Progress on finding the strain along [100] under uniaxial stress that gives SrCaTi2O6 (Pmm2) the wanted minimum direct gap

At what strain along [100] under uniaxial stress does the minimum direct gap of SrCaTi2O6 (Pmm2) come to 2.25 eV, within 0.01 eV? To answer this, we ran calculations with PBE in GPAW 26.7.0 at a sequence of settings. Only the settings 0, +0.75, +1.5 and +2.25 % were available for runs, and no values between them have been computed.

Our starting point was 0 %, where the calculation gave 2.41 eV.

Since the first result was too high and had come from a setting at the edge of the range, every remaining candidate lay on a single side of it. The search moved to +0.75 %, and this run gave 2.35 eV.

Following a straight line through the previous two results, we expected to meet the target at about +2.00 %. The closest available setting, +2.25 %, gave 2.25 eV.

Since this is within the tolerance, the search was complete.